The aim was to find the biaxial strain in its plane at which the band gap of SiSnSe3S (single layer) reached 0.62 eV, within 0.01 eV. Calculations with HSE06 in VASP were used to answer this. All structures used here had been relaxed beforehand with r2SCAN. The workflow allowed runs at -1.2, 0, +1.2 and +2.4 % and at no other settings.

At 0 %, the first run gave 0.66 eV.
Being too high, the first result alone did not indicate which way to move. A second run at +2.4 % gave 0.74 eV.
Following a straight line through the last two points, the target was expected at about -1.2 %. The next run, at -1.2 %, gave 0.62 eV.
This was within the tolerance of the target, and the search ended after three runs.

The runs are tabulated below in the order in which they were performed.

| strain (%) | band gap (eV) |
|---|---|
| 0 | 0.66 |
| 2.4 | 0.74 |
| -1.2 | 0.62 |